Among 13 films that contain arsenic, a crystal with a work function of 4.216 eV, within 0.040 eV, was sought by calculating the work function of one candidate after another with PBE in Quantum ESPRESSO 7.5.

Earlier calculations give the mean nearest-neighbour distance for each candidate, as shown below.

```
candidate       crystal structure                     film  mean nearest-neighbour distance (Å)
LaZn2InAs(100)             P4/nmm                    4.7 Å                               2.7987
Mo5As4(110)                  I4/m                    6.8 Å                               2.5633
BaCoNiAs2(100)              I-4m2                    4.0 Å                               2.4588
HfGaNi2As(100)               I4mm                    3.8 Å                               2.3065
MnCoAs2(100)               Pmn2_1                    6.9 Å                               2.3346
CoNiAs2(11-20)              P-3m1                    3.6 Å                               2.3242
AlBAs2(11-20)                 R3m                    5.6 Å                               2.1676
MnNiAs(110)          half-Heusler                    4.0 Å                               2.3634
CoPdAs(010)                  Pnma                    5.5 Å                               2.3855
Nb3AsP2(010)                 Imm2                   15.2 Å                               2.5160
Cu4SbAs(001)                    –  12 Å, As at the surface                               2.5638
Rh3Ge2As(100)                   –   9 Å, As at the surface                               2.4513
LaPd2As2(100)              I4/mmm                    6.5 Å                               2.6501
```

For films that contain arsenic, earlier calculations indicate that the work function is mostly smaller where the mean nearest-neighbour distance is larger. The search made use of this.

The initial candidate, CoPdAs(010), has a calculated work function of 4.645 eV.

Since the value exceeds the target, the next candidate is Mo5As4(110), whose mean nearest-neighbour distance is larger at 2.5633 Å. Its result is 4.194 eV.

Its result meets the target of 4.216 eV within the tolerance, which identifies it as the crystal sought.